# Finding the pressure that gives Y3Pd4 (R-3) its desired lattice parameter c

The aim here is to find the pressure at which Y3Pd4 (R-3) attains a lattice parameter c of 5.648 Å, to within 0.003 Å. The answer comes from calculations with PET-OMAD-S, run in UPET. Within this study, a crystal can be computed at 0, 1, 2 and 4 GPa only.

An initial run is made at 0 GPa, and it gives 5.663 Å.

It is well established that pressure usually shortens the lattice parameters. As the current result was too high, the setting 1 GPa was the sensible next choice, and it returned 5.648 Å. That is close enough to the target of 5.648 Å, so the search stops after two runs.